The strain along [0001] under uniaxial stress that gives Ti4TaC5 (R-3m) a chosen density

At what strain along [0001] under uniaxial stress does the density of Ti4TaC5 (R-3m) come to 6.840 g/cm³, within a tolerance of 0.008 g/cm³? Calculations with PET-MAD-S 1.6 in UPET 0.3.1 are used to find out. For this question the available runs cover -1.5, 0, +1.5 and +3 % only.

The search begins at −1.5 %, where the result is 6.954 g/cm³. Given that stretching a crystal usually lowers its density, a result that is too high calls for a move toward 0 %. The run there gives 6.899 g/cm³. A linear estimate from the last two results puts the target near +1.6 %, so the next run is at +1.5 %, the closest setting available, and gives 6.844 g/cm³. The value is close enough to the target of 6.840 g/cm³, which ends the search after three runs.

All runs from the steps above are collected in the table below, kept in the order in which they were done.

```
strain (%)  density (g/cm³)
−1.5                  6.954
0                     6.899
1.5                   6.844
```